### Search over biaxial strain in its plane for a given minimum direct gap of ZrTi2SnS8 (single layer)

The question addressed here is at which biaxial strain in its plane the minimum direct gap of ZrTi2SnS8 (single layer) comes to 0.75 eV, allowing a deviation of 0.01 eV. Calculations with PBEsol, run in VASP, are used to answer it. The settings available for runs are 0, +1, +2 and +4 %, and each run uses exactly one of them.

The initial run is made at 0 % and gives 0.49 eV. The search began at one end of the settings, where the result turned out too low. Only one direction was left open after that, and the following run, at +2 %, gave 0.64 eV. According to a linear estimate based on the last two runs, the target is reached at about +3.5 %. The nearest available setting is +4 %, where the result is 0.75 eV. With this the search was complete, since the result is within the tolerance.